Calculations with LDA in CP2K search 10 films with (001) faces for an ionisation energy of 4.949 eV, within 0.100 eV, one candidate at a time. We take the geometries from an earlier relaxation with r2SCAN.

Earlier calculations supply the band gap for all candidates, and the table below lists them.

```
candidate,crystal structure,film,band gap (eV)
NaIO4(001),I4_1/a,8.5 Å,2.519
CaTiO3(001),Pnma,5.3 Å,2.892
KNaTe(001),Pnma,9.2 Å,1.747
MgInBr3(001),Pnma,22.7 Å,2.005
CaSe(001),rock salt,11.8 Å,2.114
CaMoO4(001),I4_1/a,11.3 Å,3.253
CsAgCl2(001),Cmcm,8.3 Å,2.420
AgBr(001),rock salt,14.2 Å,0.498
Na4ZnCdS4(001),I222,21.8 Å,1.862
TiO2(001),C2/m,12.5 Å,2.385
```

The search draws on a trend among films with (001) faces: in earlier results, those with a larger band gap mostly show a higher ionisation energy. The search starts with KNaTe(001), whose ionisation energy comes out at 3.709 eV. Too low, so we pick a crystal with a larger band gap. The choice is CsAgCl2(001), at 2.420 eV, which gives 5.614 eV. From the last two results, a linear estimate places the target at a band gap of about 2.185 eV. We choose CaSe(001), whose band gap of 2.114 eV is nearest, and obtain 5.094 eV. A straight line through the last two results puts the target at a band gap of about 2.029 eV. Of the candidates left, MgInBr3(001) comes nearest with 2.005 eV, and it gives 6.079 eV. Against expectation, MgInBr3(001) lands further from the target. The band gap alone does not govern the result, so we keep searching. Since the value is too high, the search moves to Na4ZnCdS4(001), whose band gap is smaller at 1.862 eV. Its result is 4.924 eV. The search therefore ends with this crystal, after five runs.